## Looking for the biaxial strain in the (10-10) plane that gives Al2GaSb3 (P3m1) the wanted minimum direct gap

This search looks for the biaxial strain in the (10-10) plane that brings the minimum direct gap of Al2GaSb3 (P3m1) to 0.277 eV (tolerance 0.010 eV). Calculations use WC in FLEUR. The crystal structures were relaxed beforehand with PBEsol. The available settings are limited to 0, +0.8, +1.6 and +2.4 %, and the answer must be sought among these.

The first run, at 0 %, gives 0.449 eV. Since the first run already used an extreme setting and its value was too high, the search can only move one way. +0.8 % is next and gives 0.367 eV. Drawing a straight line through the last two points puts the target near +1.68 %. So next is +1.6 %: 0.281 eV. Close enough to 0.277 eV, so we're done.

To keep track, the runs just described are listed here in the order they were made.

```
strain (%)  minimum direct gap (eV)
0                             0.449
0.8                           0.367
1.6                           0.281
```